Here 13 crystals that contain sulfur are checked one at a time for a volume per atom of 17.626 Å³, to within 0.600 Å³, using SevenNet-l3i5 in SevenNet. The candidates and their known mean atomic mass are as follows.

```
candidate          mean atomic mass (u)
CaSO4 (Pmn2_1)                    22.69
VTl2CS (P-6m2)                   100.75
K2VAgS4 (Fddd)                    45.66
La4S3N2 (Pnnm)                    75.54
Mg3Zn2S5 (I4/mmm)                 36.40
Tl3AsSe2S (Cm)                   125.44
HfSi3S8 (C2/m)                    43.27
MgCd2SeS2 (P3m1)                  65.37
Zn6SeS5 (P3m1)                    52.63
Mn2NiS4 (spinel)                  42.40
LaTaS2O2 (R-3m)                   69.33
Cd3HgTe2S2 (Cm)                  107.14
CdHgS2 (R3m)                      94.28
```

Earlier results for crystals that contain sulfur show that those with a higher mean atomic mass mostly have a larger volume per atom. We use this to choose the next candidate. Candidate one is K2VAgS4, which gives 27.337 Å³. The last result sits above the target. Next comes CaSO4, with its lower mean atomic mass of 22.69 u, and it gives 13.651 Å³. The linear estimate is a mean atomic mass of about 29.36 u. Mg3Zn2S5, whose mean atomic mass is 36.40 u, comes nearest and gives 17.494 Å³. This is the crystal we were looking for, so the search stops here.